**Matching a target maximum zone-centre phonon frequency without LO shift within a set of crystals that contain phosphorus**

Using UPET 0.3.1 with PET-OMAD-S, we go through 11 crystals that contain phosphorus, one at a time, to find a maximum zone-centre phonon frequency without LO shift of 401.44 cm⁻¹ within 10.00 cm⁻¹. From earlier calculations we already know the volume per atom of each candidate:

```
candidate,structure,volume per atom (Å³)
CuAu2PS4,I-4,19.00
SrTaP2Br,Ima2,24.14
MgAgP,half-Heusler,18.40
Al2GaInP4,P-42m,21.51
AlGa2Sb2P,P3m1,25.78
CdRuAsP,R3m,21.03
Ag6AsPTe8,Pm,29.91
InB3P4,P-43m,14.62
Ga5BP2N4,P3m1,12.70
Al2SbP,P-4m2,24.43
Si3P4,I-43d,18.01
```

For crystals that contain phosphorus, earlier results suggest a simple guide: a larger volume per atom usually comes with a lower maximum zone-centre phonon frequency without LO shift.

We start with MgAgP, whose maximum zone-centre phonon frequency without LO shift comes out as 221.35 cm⁻¹. Too low. We move to Ga5BP2N4, whose volume per atom is smaller at 12.70 Å³, and get 883.37 cm⁻¹. Drawing a straight line through the two latest results suggests a volume per atom of about 16.85 Å³. The closest remaining candidate is Si3P4 (18.01 Å³), which gives 503.83 cm⁻¹. After three runs, the search ends without a match. Judging by the results so far and the rule that guided the search, the crystal we want should have a volume per atom between 18.01 Å³ and 18.40 Å³, but none of the untried candidates falls in that range. The closest result came from Si3P4, at 503.83 cm⁻¹.